Which share of Zn replaced by Cd gives ZnTe (zinc blende) a lattice parameter a of 6.0859 Å, to a tolerance of 0.0030 Å? Runs with bond-order in LAMMPS 22 Jul 2025 settle the question. Runs can be performed only at 0, 3.7, 6.25 and 12.5 %.

Starting at 0 %, one obtains 6.0287 Å. The search began at the end of the range. That first value was too low. So the remaining settings all lie on one side. Next comes 6.25 %, which gives 6.0563 Å. A linear estimate from the last two results places the target near 13.0 %. The closest setting that can be used is 12.5 %, which yields 6.0854 Å. That result lies within the tolerance, and the search is complete.